# Setting the lattice parameter a of HfTiN2 (P4/mmm) by means of share of N replaced by C

The task is to find the share of N replaced by C at which the lattice parameter a of HfTiN2 (P4/mmm) reaches 3.1362 Å, within 0.0003 Å. Calculations with MACE-MPA-0 in MACE answer this. Calculations are available only at 0, 6.25, 12.5 and 25 %.

Run 1 is at 25 % and gives 3.1372 Å. The first run used an extreme setting. Its value was too high. Only settings on one side remain. The next run uses 6.25 %. It gives 3.1320 Å.

The results at 6.25 % and 25 % bracket the target. A run at 12.5 % lies between them. It yields 3.1357 Å. Between 12.5 % and 25 % there is no further setting. Their results enclose the target of 3.1362 Å. Neither lies within the tolerance. 12.5 % is closest, with 3.1357 Å. The target would be reached at about 16.7 % on a straight line.

All runs are collected in the following table. They appear in the order in which they were carried out.

| share replaced (%) | a (Å) |
|---|---|
| 25 | 3.1372 |
| 6.25 | 3.1320 |
| 12.5 | 3.1357 |